## Finding a suitable defect formation energy among point defects in crystals that contain gallium

This example searches 13 point defects in crystals that contain gallium for a defect formation energy of 2.234 eV, within 0.100 eV. Using GPAW with r2SCAN, we calculate the candidates one by one.

We begin with what is already known. Earlier calculations provide the maximum shift of a host atom for every candidate, and these values are collected here.

```
candidate   crystal structure                                                       defect  max. shift of a host atom (Å)
Li2Ga2SiGe              P-4m2                          Ge-on-Ga antisite, cell of 24 atoms                           0.05
AlGa2As3                 Imm2                          Al-on-Ga antisite, cell of 30 atoms                           0.00
AlGaCu           half-Heusler                          Cu-on-Ga antisite, cell of 24 atoms                           0.07
Ga2BiSe4               P4/nnc                            Cu interstitial, cell of 29 atoms                           0.14
Al2GaSbAs2               P3m1  Ga-on-Al antisite (next to 1 As and 3 Sb), cell of 24 atoms                           0.02
Ga5InAs6                   Cm                   As vacancy (site 4 of 6), cell of 23 atoms                           0.49
GaB5As6                  Pmm2                    B vacancy (site 3 of 3), cell of 23 atoms                           0.13
AlGa4As5                   Cm            As-on-Ga antisite (site 4 of 4), cell of 30 atoms                           0.18
GaInAs2                   R3m                          As-on-Ga antisite, cell of 28 atoms                           0.19
Al2GaBAs4                  Pm                   As vacancy (site 2 of 4), cell of 31 atoms                           0.41
GaRu                CsCl type                                 Ga vacancy, cell of 31 atoms                           0.05
Al2GaInSe6                 R3                             H interstitial, cell of 31 atoms                           0.44
Ga2Te5                   I4/m                   Te vacancy (3-fold site), cell of 27 atoms                           0.42
```

Earlier results for point defects in crystals that contain gallium show that those with a larger maximum shift of a host atom mostly have a higher defect formation energy, and this guides the choice of candidates.

The search starts with the As vacancy in Ga5InAs6, which gives 3.546 eV. This is above the target. A smaller maximum shift of a host atom should help. The As-on-Ga antisite in GaInAs2 has a maximum shift of a host atom of 0.19 Å, and its result is 2.038 eV. That is too low, so the next candidate should have a larger maximum shift of a host atom: the Te vacancy in Ga2Te5, at 0.42 Å. It gives 2.239 eV. With this result the search ends: this crystal is the one that was looked for.